Searching crystals of space group Pm-3n for a wanted longitudinal speed of sound

We are looking for a crystal among 14 crystals of space group Pm-3n whose longitudinal speed of sound is 4.573 km/s to within 0.060 km/s. The longitudinal speed of sound is calculated for one candidate after another, using PBEsol in Quantum ESPRESSO. The mean atomic mass is already known for every candidate and is listed in the table below.

```
candidate  mean atomic mass (u)
V3Pt                      86.98
Ti3Hg                     86.05
V3Co                      52.94
Zr3Hg                    118.57
Zr3Sn                     98.10
W3Si                     144.90
Ta3Sb                    166.15
Ti3Sb                     66.34
V3Au                      87.45
Nb3Ir                    117.73
V3Sn                      67.88
TiMo3                     83.93
Ti3Pt                     84.67
Ti3Cu                     51.79
```

To choose among the candidates, we relied on a trend seen in earlier results for crystals of space group Pm-3n: a higher mean atomic mass mostly goes with a lower longitudinal speed of sound.

We start with Ti3Pt. Its longitudinal speed of sound is 5.314 km/s. The result is above the target. Following the rule of thumb, we turn to a higher mean atomic mass and try Zr3Hg (118.57 u), which gives 4.671 km/s. Since we are above the target, we look for a higher mean atomic mass. For W3Si it is 144.90 u, and the result is 5.528 km/s. The result for W3Si moved away from the target, against the rule of thumb. So the mean atomic mass is not all that counts, and we continue the search. Since we are above the target, we look for a higher mean atomic mass. For Ta3Sb it is 166.15 u, and the result is 4.607 km/s. With this result the crystal meets the requirement, and the search stops.